We sought which of 12 crystals that contain carbon has a Debye temperature of 290.8 K, within 20.0 K, calculating the Debye temperature one candidate at a time with PET-MAD-S 1.6+D3(BJ) in UPET. Table entries below give the volume per atom of each candidate as known from earlier calculations.

```
candidate,structure,volume per atom (Å³)
In2CS,P3m1,20.6
Si2Ge2SnC,P3m1,19.2
BaCd2SeC,P3m1,23.4
Hf2TiSi3C6,Cm,12.5
Al2CS,P3m1,15.2
ZrSiC2,R3m,13.3
GePbC2,P-4m2,14.9
Si4PbC5,I-4m2,11.6
GeC,P3m1,11.8
Rb4PdPtC4,C2/m,25.4
TiSi4C5,R3m,10.8
SnC,zinc blende,15.9
```

Among crystals that contain carbon, a larger volume per atom has mostly gone with a lower Debye temperature in earlier results, and the choice of candidates is guided by this.

For the first candidate, GePbC2, the calculation gives 425.2 K. Being too high, this led us to a candidate with a larger volume per atom, namely Si2Ge2SnC (19.2 Å³), for which the calculation gives 418.4 K. The value lies above the target, and the next candidate, BaCd2SeC, has a larger volume per atom of 23.4 Å³. It yields 261.2 K. Since the result falls short of the target, we moved to a smaller volume per atom and calculated In2CS (20.6 Å³), obtaining 291.5 K. With 291.5 K, In2CS meets the target of 290.8 K, after four runs.